# A screen of crystals that contain rubidium by formation energy

The target is a formation energy of −1.626 eV/atom, within 0.080 eV/atom. There are 11 crystals that contain rubidium to choose from. Candidates are calculated one by one, using PBE in ABINIT 10.8.3.

For each candidate, the mean nearest-neighbour distance has already been calculated. The values are collected below.

```
candidate                  mean nearest-neighbour distance (Å)
RbLi6BiO6 (R-3m)                                          2.08
Rb2KBi (F-43m)                                            3.89
RbBr (CsCl type)                                          3.64
RbK2Bi (Heusler)                                          3.82
Rb2InAuI6 (Fm-3m)                                         3.21
Rb5ICl4 (P4/mmm)                                          3.40
CsRbICl (P4mm)                                            3.45
RbKAl2Ge2O8 (P3)                                          1.94
RbPbI3 (cubic perovskite)                                 3.46
RbAlGeO4 (P6_3)                                           1.95
Rb2SnI4BrCl (I4mm)                                        3.04
```

Among crystals that contain rubidium, a larger mean nearest-neighbour distance mostly goes with a higher formation energy. Earlier results show this. We use it to pick the next candidate. Start with Rb2SnI4BrCl. The calculation gives −1.135 eV/atom. The result is above the target. A crystal with a smaller mean nearest-neighbour distance is needed. RbLi6BiO6 has a mean nearest-neighbour distance of 2.08 Å, and it gives −1.657 eV/atom. The search ends here. This crystal is the one sought.